# Dependence of the lattice parameter c of AlInAs2 (R3m) on pressure

We determine the pressure at which the lattice parameter c of AlInAs2 (R3m) reaches 20.263 Å, within 0.030 Å, using rSCAN calculations in VASP. Calculations are available only at 0, 2, 4 and 8 GPa.

Starting at 0 GPa, we obtain 20.426 Å. The value so far is too high. Since pressure usually shortens the lattice parameters, the next run used 2 GPa, which gave 20.246 Å. With this, the search for 20.263 Å is complete after two runs. Exactly 20.263 Å would follow at about 1.81 GPa, by interpolation between the runs.